For WMo (Cmme), we search for the pressure that gives a maximum zone-centre phonon frequency without LO shift of 273.73 cm⁻¹, within 2.00 cm⁻¹, using vdW-DF-cx as implemented in SIESTA 5.4.2. We compute this quantity only at 0, 3, 6 and 12 GPa.

Starting at 3 GPa, we obtain a value of 265.13 cm⁻¹. A second run at 0 GPa gives 259.91 cm⁻¹. It is needed because the first value is too low and one run does not show which way to move.

A linear estimate from the last two runs puts the target near 7.9 GPa, so we run at 6 GPa, the closest available setting, and obtain 268.85 cm⁻¹. Drawing a straight line through the two latest results places the target at about 9.3 GPa. At the nearest setting, 12 GPa, we find 279.44 cm⁻¹. The neighbouring settings 6 GPa and 12 GPa bracket the target of 273.73 cm⁻¹, yet both results lie outside the tolerance. Setting 6 GPa comes closest at 268.85 cm⁻¹. Linear interpolation between the two places the target near 8.8 GPa.

We summarize all of these runs below, in the order in which they were made.

```
pressure (GPa),"max. phonon at Γ, no LO shift (cm⁻¹)"
3,265.13
0,259.91
6,268.85
12,279.44
```